Finding the share of Ti replaced by Zr at which HfTiO (P2/m) reaches a chosen lattice parameter c

Using MACE with MACE-MPA-0, several runs were made to find the share of Ti replaced by Zr at which HfTiO (P2/m) has a lattice parameter c of 5.44 Å, allowing a difference of 0.01 Å. It should be kept in mind that runs are possible only at 0, 25, 50, 75 and 100 %.

At 0 %, the first calculation gives 5.32 Å.

Since the first result was too low and it came from the setting at the very end of the range, the search had to move in the only direction left. This led to 25 %, which gave 5.44 Å.

This is within the tolerance of the target, so the search ends here.